**Finding the biaxial strain in the (001) plane that gives HfN (rock salt) a chosen in-plane stress**

Using PET-OMat-S in UPET, we search for the biaxial strain in the (001) plane at which the in-plane stress of HfN (rock salt) equals 11.64 GPa, give or take 1.00 GPa. Calculations are available only at -2.4, -1.2, +1.2 and +2.4 %, so the answer has to be one of these settings.

The search opens with a run at +1.2 %, which gives 6.50 GPa.

At present the result is too low. We know that more stretching needs more tensile stress, and this points towards +2.4 %. That setting gives 12.07 GPa.

This lies within the tolerance, so 11.64 GPa counts as reached after two runs in total.

For the record, interpolating between the runs gives about +2.31 % as the setting for exactly 11.64 GPa.